### Finding the biaxial strain in the (100) plane that gives Ba4NbInO8 (C2/m) a target density

Here the goal is a density of 5.955 g/cm³ for Ba4NbInO8 (C2/m), to within 0.010 g/cm³, by adjusting the biaxial strain in the (100) plane. I did the calculations with PBE in Quantum ESPRESSO 7.5. The only settings I can do runs at are 0, +1, +2 and +3 %.

My first run was at 0 %, which gives 6.167 g/cm³. So far the value is too high. We know that stretching a crystal usually lowers its density, so the next setting I tried was +2 %. It gave 6.023 g/cm³. A straight line through the last two runs reaches the target at about +2.9 %. The nearest setting I can use is +3 %, which gives 5.951 g/cm³. That falls inside the tolerance, and the search took three runs in total.